Which of the crystals that contain nitrogen meets the Young's modulus requirement

Out of 12 crystals that contain nitrogen, one with a Young's modulus of 469.80 GPa is wanted, within 10.00 GPa. The Young's modulus of each candidate is calculated separately, with PET-OMAD-S in UPET.

The table below lists the formation energy of every candidate, taken from earlier calculations.

\begin{tabular}{lr}
\hline
candidate & formation energy (eV/atom) \\
\hline
YSc2AlN4 (P1) & -1.7031 \\
YSc2InN4 (I4/mmm) & -1.3944 \\
TiMoN (P2\_1/c) & -1.0061 \\
ZrTiNbN3 (P3m1) & -1.6864 \\
HfSiGeN4 (Pm) & -0.9372 \\
Ta3Nb3PN5 (C2) & -1.0967 \\
Al2PN (P-4m2) & -0.7615 \\
Ga2In4As3N3 (P3m1) & 0.0316 \\
TiTaNbN3 (Amm2) & -1.4698 \\
TaMo2CN2 (P-6m2) & -0.7422 \\
TiNbN (Pmn2\_1) & -1.2948 \\
Ga2In3AsN6 (P3m1) & -0.0006 \\
\hline
\end{tabular}

The selection is guided by a trend seen in earlier results for crystals that contain nitrogen: a higher formation energy mostly comes with a lower Young's modulus.

First, Ga2In3AsN6 is calculated, giving 123.18 GPa.

Since the value is too low, the next choice is TiTaNbN3, with a lower formation energy of −1.4698 eV/atom. The result is 465.59 GPa.

This crystal meets the requirement, and the search ends here.